Finding the biaxial strain in the (0001) plane that gives ScAlGaInO6 (R3) the density we want

We want to find the biaxial strain in the (0001) plane at which ScAlGaInO6 (R3) has a density of 5.553 g/cm³, give or take 0.008 g/cm³. To get there, we run PET-OMat-S+D3(BJ) in UPET 0.3.1. The runs are limited to -2.25, -1.5, -0.75 and 0 %, with nothing in between.

First try: 0 %, which gives 5.452 g/cm³. The value so far is too low, and we know that stretching a crystal usually lowers its density. That points us to -0.75 %, which gives 5.503 g/cm³. From a straight line through the last two runs, the target should be around -1.49 %. We run at -1.5 %, the nearest available setting, and get 5.554 g/cm³. This is close enough to 5.553 g/cm³, within the tolerance, so the search is done after three runs.